### Finding the pressure that gives ScAlN2 (P3m1) the right density

At what pressure does ScAlN2 (P3m1) arrive at a density of 3.635 g/cm³, give or take 0.050 g/cm³? The search below answers this with PBE calculations in VASP. Runs are available at 0, 4, 8, 12 and 16 GPa and at no other settings.

At 0 GPa, the opening run comes out at 3.298 g/cm³. So far the result is too low. Physics offers a guide here: pressure raises the density. Following that hint, the next run uses 4 GPa and yields 3.380 g/cm³. On a linear estimate, the target lies at about 16.4 GPa. The nearest setting that can be used is 16 GPa, and it gives 3.762 g/cm³. A straight line through the last two runs reaches the target at about 12.0 GPa. The nearest available setting is 12 GPa, which gives 3.535 g/cm³. Settings 12 GPa and 16 GPa sit next to each other in the available range, and the target of 3.635 g/cm³ falls between their results. Neither is close enough to count, however. The best that can be offered is 12 GPa, which gives 3.535 g/cm³, together with a linear estimate of about 13.8 GPa for where the target would be reached.

Taken together, the calculations described so far appear in the following table in the order in which they were run.

```json
[
  {"pressure (GPa)": 0, "density (g/cm³)": 3.298},
  {"pressure (GPa)": 4, "density (g/cm³)": 3.380},
  {"pressure (GPa)": 16, "density (g/cm³)": 3.762},
  {"pressure (GPa)": 12, "density (g/cm³)": 3.535}
]
```